Search among crystals of four elements for a target band gap

From a set of 8 crystals of four elements, a crystal with a band gap of 1.89 eV, allowing a deviation of 0.20 eV, is to be found. Each candidate is calculated individually in VASP at the G0W0@PBE level. These calculations were performed on structures that had already been relaxed at the r2SCAN level. The candidates are listed below together with their mean atomic mass, which is known beforehand.

| candidate | structure | mean atomic mass (u) |
|---|---|---|
| TiSi2GeO8 | P-1 | 25 |
| AlGaIn2P4 | Cm | 56 |
| BaSrHf2O6 | Fm-3m | 68 |
| SrCa2AsBr3 | P4/mmm | 69 |
| Al3GaSb2As2 | Pm | 68 |
| CaHfPb2O6 | P4mm | 73 |
| TiSi2GeO8 | P3m1 | 25 |
| K2NaRhF6 | Fm-3m | 32 |

Candidates are selected using a trend found in earlier results for crystals of four elements: those with a higher mean atomic mass mostly have a smaller band gap. The calculation of Al3GaSb2As2 is carried out first and gives 1.29 eV. This result is below the target, so a crystal with a lower mean atomic mass is taken next: AlGaIn2P4, whose mean atomic mass is 56 u. It gives 1.95 eV. This crystal is therefore accepted as the one looked for, and the search is concluded.